# Worked example: a target ionisation energy among films that contain indium

Find, among 9 films that contain indium, one with an ionisation energy of 5.41 eV within 0.03 eV. Each candidate is calculated in turn with PBEsol+D3 in SIESTA. The structures had been relaxed beforehand with a different method, PBE.

From earlier calculations, the candidates have the following values of band gap.

| candidate | crystal structure | film | band gap (eV) |
|---|---|---|---|
| Ga2InP3(110) | Cmc2_1 | 11.7 Å | 1.5 |
| AlIn2As2P(11-20) | P3m1 | 4.2 Å | 1.8 |
| Al2InSb3(11-20) | P3m1 | 9.0 Å | 0.8 |
| InCuO2(11-20) | P6_3/mmc | 8.4 Å | 0.2 |
| AlInAsP(11-20) | R3m | 4.1 Å | 2.0 |
| InN(11-20) | wurtzite | 5.4 Å | 0.4 |
| AlIn2P3(11-20) | P3m1 | 4.1 Å | 2.0 |
| InP(110) | zinc blende | 4.2 Å | 1.9 |
| InAlN2(11-20) | R3m | 5.0 Å | 0.4 |

Earlier results for films that contain indium show that a larger band gap mostly goes with a higher ionisation energy. This guides the choice.

1. Candidate 1 is InN(11-20), which gives 5.13 eV.
2. Since the value is too low, Al2InSb3(11-20) follows, its band gap being larger at 0.8 eV. It yields 4.70 eV.
3. With Al2InSb3(11-20), the result departs from the target despite the rule of thumb. Band gap is therefore not everything, and we proceed. Since the value is too low, AlInAsP(11-20) follows, its band gap being larger at 2.0 eV. It yields 5.50 eV.
4. The last two results, on a straight line, meet the target at a band gap of about 1.9 eV. Nearest among those left: InP(110), 1.9 eV, giving 5.40 eV.

This crystal meets the tolerance and ends the search.